At which strain along [010] under uniaxial stress does the volume per atom of Ta3WMo2 (Amm2) reach 16.93 Å³, within 0.01 Å³? Calculations with PET-OMat-S in UPET answer this. Calculations can be run only at the settings -2.25, -1.5, -0.75 and 0 %, so the answer has to be taken from among these values.

At 0 %, the first run yields 16.98 Å³.

Here the value is too high, and stretching a crystal usually gives it more volume. This points to −0.75 % as the next setting, which yields 16.94 Å³. This is close enough to the target to fall within the tolerance, and the search finishes with two runs.